This memo tracks a search over 12 films that contain zinc. Target surface energy: 0.300 J/m², within 0.030 J/m². Runs use PET-OMat-S+D3(BJ) in UPET 0.3.1, one crystal at a time.

From earlier calculations, the mean nearest-neighbour distance of every candidate is known. It is listed below.

| candidate | crystal structure | film | mean nearest-neighbour distance (Å) |
|---|---|---|---|
| Zn5Te2SeS2(010) | Imm2 | 6.2 Å | 2.42 |
| Zn2SeS(11-20) | R3m | 4.0 Å | 2.30 |
| ZnTe(10-10) | P6_3mc | 3.7 Å | 2.59 |
| ZnGeP2(110) | I-42d | 5.8 Å | 2.31 |
| ZnSiAs2(110) | I-42d | 7.9 Å | 2.36 |
| Mg5ZnO6(100) | C2/m | 9.0 Å | 2.05 |
| ZnCd2S3(100) | C2 | 6.0 Å | 2.36 |
| Zn3Cd2SeS4(11-20) | R3m | 6.0 Å | 2.37 |
| SrZnO2(001) | Pnma | 5.6 Å | 2.03 |
| ZnCd2SeS2(100) | Imm2 | 6.1 Å | 2.40 |
| HgZnTe2(11-20) | R3m | 8.9 Å | 2.66 |
| ZnHg4Te5(100) | Imm2 | 6.7 Å | 2.74 |

Guide for the choice: among films that contain zinc, a larger mean nearest-neighbour distance has mostly come with a lower surface energy in earlier results.

Start: ZnSiAs2(110), with a surface energy of 0.881 J/m².

Above target. Next candidate: ZnTe(10-10), whose mean nearest-neighbour distance is larger at 2.59 Å. Result: 0.399 J/m².

By a straight line through the last two results, the target lies near 2.64 Å in mean nearest-neighbour distance. HgZnTe2(11-20) is closest at 2.66 Å. It gives 0.311 J/m².

This is the crystal in question, and the search is done.